Screening of crystals of four elements for a target effective electron mass

The task is to find, among 10 crystals of four elements, one with an effective electron mass of 0.271 mₑ within 0.020 mₑ. Candidates are calculated one by one with PBEsol in the unnamed code.

The table gives the band gap of the candidates, known from earlier calculations.

```
candidate    structure  band gap (eV)
Mg7ZnTe2Se6       Amm2           1.64
K2TaBiO6         Fm-3m           0.66
CaZrAl2O6       P4/mmm           1.77
Ba3TiSn2O9       P-3m1           2.69
Si4GeSnN8           Pm           2.72
Al4SeC2S           I-4           1.36
Mg2AlCuTe4       I-42m           1.43
ZrSiGe2O8         P3m1           3.21
Na4Mg4Sb3P          Cm           0.42
Be2InCuS4        I-42m           1.63
```

For crystals of four elements, earlier results link a larger band gap to a larger effective electron mass in most cases. The choice of the next candidate follows this trend.

The search starts with Na4Mg4Sb3P, which gives 0.097 mₑ.

The result is too low. A crystal with a larger band gap follows, Al4SeC2S at 1.36 eV, and gives 0.309 mₑ.

This is too high, so the next candidate has a smaller band gap: K2TaBiO6, at 0.66 eV. It gives 0.262 mₑ.

This is the crystal that was looked for, and the search stops here.